This section concerns the biaxial strain in the (010) plane needed for the mean nearest-neighbour distance of GeSnTe4 (Cmc2_1) to reach 2.809 Å, within a tolerance of 0.001 Å. I ran rev-vdW-DF2 calculations in VASP at successive settings. Calculations can be carried out only at the following settings: -0.75, 0, +0.75 and +1.5 %.

I began at 0 % and obtained 2.814 Å.

The value obtained so far was too high. Since stretching a crystal usually moves its atoms apart, I chose -0.75 % as the next setting, which gave 2.810 Å.

I consider the search complete at -0.75 %, where I obtain 2.810 Å. In all, it required two runs.